I searched for the biaxial strain in the (0001) plane that gives Li2AgAuSn2 (P-6m2) an in-plane stress of 1.7 GPa, accepting a deviation of 0.3 GPa. All runs used PET-OMAD-S with UPET. Calculations can only be run at the following settings: -2, -1, +1 and +2 %.

At -1 %, the calculation gives -1.8 GPa. Because more stretching needs more tensile stress, and the current value is too low, the appropriate next step is +2 %. The run there gives 2.9 GPa. A straight line through the last two runs reaches the target at about +1.2 %. The nearest available setting is +1 %, which gave 1.6 GPa. With the result inside the tolerance, the search stops at this point.